The goal is a crystal with a gap between filled and empty levels of 1.09 eV, within 0.07 eV, from a pool of 11 hafnium-doped crystals. Calculations with PBEsol, run in GPAW 26.7.0, check the candidates one by one.

Earlier calculations give the distance to the site's neighbours of each candidate, as listed below.

```
candidate  crystal structure                             defect  mean distance to neighbours (Å)
Ge3N4                  I-43d         Hf-doped, cell of 28 atoms                            2.026
NbCu3Se4               P-43m         Hf-doped, cell of 32 atoms                            2.522
TiSi3C4                P-4m2         Hf-doped, cell of 32 atoms                            2.115
CdAs2                 I4_122         Hf-doped, cell of 24 atoms                            2.632
TiSi2O6                 C222         Hf-doped, cell of 36 atoms                            1.937
ZrSiC2                   R3m         Hf-doped, cell of 28 atoms                            2.131
GeBiSbTe4                  –  Hf-doped, sheet, cell of 28 atoms                            2.888
GeO2                P4_2/mnm         Hf-doped, cell of 24 atoms                            2.038
ZrSe2                 Pca2_1         Hf-doped, cell of 24 atoms                            2.717
GeSnO4                  Cmmm         Hf-doped, cell of 24 atoms                            2.068
YVO4                I4_1/amd         Hf-doped, cell of 36 atoms                            1.927
```

Within hafnium-doped crystals, earlier results link a larger distance to the site's neighbours to a smaller gap between filled and empty levels in most cases. That link steers the choice.

Calculated first, Hf-doped GeBiSbTe4 yields a gap between filled and empty levels of 0.00 eV.

The result lies below the target. We move to a crystal with a smaller distance to the site's neighbours, Hf-doped CdAs2 (2.632 Å), and get 0.00 eV.

The result is too low. Aiming higher, we pick a candidate with a smaller distance to the site's neighbours, namely Hf-doped NbCu3Se4 with 2.522 Å, and obtain 0.00 eV.

Since the result is too low, the search turns to Hf-doped ZrSiC2, whose distance to the site's neighbours is smaller at 2.131 Å. Its result is 1.11 eV.

That matches the target of 1.09 eV within the tolerance, so the search ends with this crystal.